The task is to find, among 12 gallium-doped crystals, a crystal with a substitution energy of 0.444 eV, give or take 0.070 eV. We compute the candidates one by one with PET-OMat-S in UPET.

We already have the change in volume per atom of every candidate from earlier calculations. The table shows them.

```
candidate    crystal structure                      defect  change in volume (%)
Si4GeC3                  P-43m  Ga-doped, cell of 32 atoms                  0.89
CdPt3               Cu3Au type  Ga-doped, cell of 32 atoms                 -0.87
Si5PbC6                     Cm  Ga-doped, cell of 24 atoms                  1.57
Al7Co                     P2/m  Ga-doped, cell of 32 atoms                  0.23
In2CoAu2                  P3m1  Ga-doped, cell of 30 atoms                 -0.07
CuAgHgSiSe4                I-4  Ga-doped, cell of 32 atoms                 -0.48
Si2SnN4                     Pm  Ga-doped, cell of 28 atoms                  1.76
AlNiCu                    I4mm  Ga-doped, cell of 27 atoms                  0.30
Al2In3As4P                 R3m  Ga-doped, cell of 30 atoms                  0.13
MnAl                    P4/mmm  Ga-doped, cell of 32 atoms                 -0.04
Ge7Sn                      R3m  Ga-doped, cell of 32 atoms                 -1.73
Ti3Ta3Al2C4               P3m1  Ga-doped, cell of 48 atoms                 -0.07
```

Among gallium-doped crystals, change in volume per atom and substitution energy mostly rise together: a larger change in volume per atom tends to mean a higher substitution energy. This guides our choice.

We calculate Ga-doped Al7Co first and get 0.080 eV. The value is below the target. We move to a larger change in volume per atom and try Ga-doped AlNiCu (0.30 %), which gives 0.477 eV. That matches 0.444 eV. The search ends after two runs.